## Determination of the share of Sn replaced by In at which SiGe3Sn2 (P3m1) attains a specified lattice parameter c

Calculations with PBEsol in the unnamed code are used to establish the share of Sn replaced by In that gives SiGe3Sn2 (P3m1) a lattice parameter c of 10.3493 Å, to within 0.0080 Å. Runs are limited to the following settings: 0, 5.56, 12.5 and 25 %.

The search is begun at 5.56 %, where 10.3202 Å is found. This is too low. Since one run does not show which direction to take, a second run is made at 12.5 %, giving 10.3540 Å. With this result inside the tolerance, the search is complete after two runs. From interpolation between the runs, about 11.53 % is estimated for exactly 10.3493 Å.